# Finding the strain along [110] under uniaxial stress that gives Ba2SnO4 (I4/mmm) the minimum direct gap we want

At which strain along [110] under uniaxial stress does Ba2SnO4 (I4/mmm) reach a minimum direct gap of 4.612 eV, within 0.005 eV? We answer that by running r2SCANh+SOC calculations in the unnamed plane-wave code. For the structures, we started from ones relaxed with r2SCAN. We can only run it at -1, 0, +1 and +2 %, so those are the settings to pick from.

Starting at 0 %, we get 4.589 eV. We're under the target. To see which way things go, we try -1 %, and that gives 4.609 eV. This result meets the target within the tolerance, and with two runs made, we're finished.